For BaRh2As2 (I4/mmm), I look for the strain along [001] under uniaxial stress that brings the density to 7.85 g/cm³, with a tolerance of 0.01 g/cm³. Each run is a PBEsol calculation in VASP. I can only run the calculation at the following settings: -1, 0, +1 and +2 %.

At 0 % the calculation gives 7.92 g/cm³.

My result is too high at this point. Since stretching a crystal usually lowers its density, the next setting should be +1 %. It gives 7.88 g/cm³.

If I draw a straight line through the last two results, it meets the target near +1.8 %. I run the closest available setting, +2 %, and obtain 7.85 g/cm³.

With this I have reached 7.85 g/cm³ within the tolerance, after three runs in all.